# Search among crystals that contain palladium for a target formation energy

The search covers 11 crystals that contain palladium, with a target formation energy of -0.493 eV/atom and a tolerance of 0.040 eV/atom. Calculations are made with rVV10 in VASP, one candidate at a time. The mean nearest-neighbour distance of each candidate is known from earlier calculations and is listed below.

\begin{tabular}{lrr}
\hline
candidate & structure & mean nearest-neighbour distance (Å) \\
\hline
Pd2SiGeS6 & Cm & 2.2518 \\
FePd2 & P-3m1 & 2.6541 \\
Ti2PdPtSi4 & Pm & 2.4974 \\
PdSe2 & Pa-3 & 2.5344 \\
ZrPdS4 & P2/m & 2.4922 \\
PdPtSe4O10 & P-1 & 1.7959 \\
CdPdSb3 & I4mm & 2.9140 \\
PdGeS3 & C2/m & 2.2972 \\
PdSe2O5 & C2/c & 1.7923 \\
PdSn & NiAs type & 2.7921 \\
HfPdS4 & P2/m & 2.4841 \\
\hline
\end{tabular}

For crystals that contain palladium, earlier calculations indicate that the formation energy is mostly higher where the mean nearest-neighbour distance is larger. Candidates are selected with this in mind.

The first candidate is CdPdSb3, with a formation energy of 0.052 eV/atom. Too high. A smaller mean nearest-neighbour distance is chosen next, that of PdGeS3 (2.2972 Å), which yields -0.442 eV/atom. A linear estimate from the last two results places the target near a mean nearest-neighbour distance of 2.2335 Å. The closest remaining candidate, Pd2SiGeS6 at 2.2518 Å, yields -0.527 eV/atom. The search among the crystals ends here, since this one fulfils the condition.